One of 9 crystals that contain nitrogen is to be found whose mean nearest-neighbour distance is 2.2258 Å, to within 0.0090 Å. PBEsol calculations in Quantum ESPRESSO 7.5 treat one candidate at a time. Already known for every candidate is its mean atomic mass:

| candidate | mean atomic mass (u) |
|---|---|
| Zr2Hf2TiN5 (R-3m) | 66 |
| ScInN2 (P4/mmm) | 47 |
| Al2Ga2SbN3 (Pm) | 45 |
| Ti2NbCN2 (Immm) | 38 |
| Sr2BBrN2 (R-3m) | 49 |
| Zr2Hf3NO4 (R3m) | 80 |
| Ga5InN6 (Cm) | 46 |
| Y5AlN6 (P-6m2) | 46 |
| NbMoCN (P3m1) | 54 |

In earlier results for crystals that contain nitrogen, mean atomic masses and mean nearest-neighbour distances mostly rise together. A higher mean atomic mass thus suggests a larger mean nearest-neighbour distance.

The search starts with Al2Ga2SbN3, which gives 2.0058 Å.

To raise the result, the next crystal has a higher mean atomic mass: Zr2Hf2TiN5, 66 u, giving 2.2196 Å.

The search is over: this is the crystal sought. Total: two runs.